Finding the biaxial strain in the (0001) plane that gives AlGa2As2P (P3m1) the wanted density

The question addressed here is at which biaxial strain in the (0001) plane the density of AlGa2As2P (P3m1) reaches 4.27 g/cm³, within 0.01 g/cm³, and calculations with VASP at the PBE level are used to answer it. It should be kept in mind that the available settings are limited to -1, -0.5, 0, +0.5 and +1 %.

Starting at 0 %, one obtains 4.23 g/cm³.

The result so far was too low, and since stretching a crystal usually lowers its density, the next run used -0.5 %, which gave 4.27 g/cm³. Since this meets the target of 4.27 g/cm³ within the tolerance, the search ended here, having required two runs in all.